Which of 14 crystals that contain selenium has an effective hole mass of 0.499 mₑ, within 0.020 mₑ? Candidates are calculated one at a time with PBEsol in VASP 6.6.1.

The table below lists the band gap of each candidate, taken from earlier calculations.

\begin{tabular}{lr}
\hline
candidate & band gap (eV) \\
\hline
Cd7HgSe8 (Cm) & 0.3 \\
Ca4Se3O (Pm-3m) & 1.9 \\
Mg3Zn4Se4S3 (Imm2) & 1.8 \\
LiGdSe2 (R-3m) & 1.0 \\
MgZn3CdSe5 (R3m) & 0.9 \\
Mg3ZnSe2S2 (P3m1) & 2.0 \\
MgZn5Se3S3 (Pm) & 1.5 \\
Mg3Zn4Cd2Se9 (Cm) & 1.3 \\
SrAg2Se2 (P-3m1) & 0.4 \\
Zn2Pb2Te2SeS (P3m1) & 0.5 \\
ZnCd3Te2Se2 (Pm) & 0.4 \\
NbTl3Se4 (I-43m) & 1.8 \\
AlInSe3 (Cm) & 0.7 \\
AlAgSiTe2Se2 (C2) & 1.4 \\
\hline
\end{tabular}

Earlier results for crystals that contain selenium show that those with a larger band gap mostly have a larger effective hole mass. This was used to guide the choice. AlInSe3 is calculated first. Its effective hole mass is 0.699 mₑ. Too high a value calls for a smaller band gap. The next candidate, Cd7HgSe8 with 0.3 eV, gives 0.112 mₑ. A straight line through the last two results puts the target at a band gap of about 0.6 eV. Of the candidates left, Zn2Pb2Te2SeS comes nearest, with 0.5 eV, and it gives 0.489 mₑ. The search ends here, as this crystal fits the target. In total, three runs were made.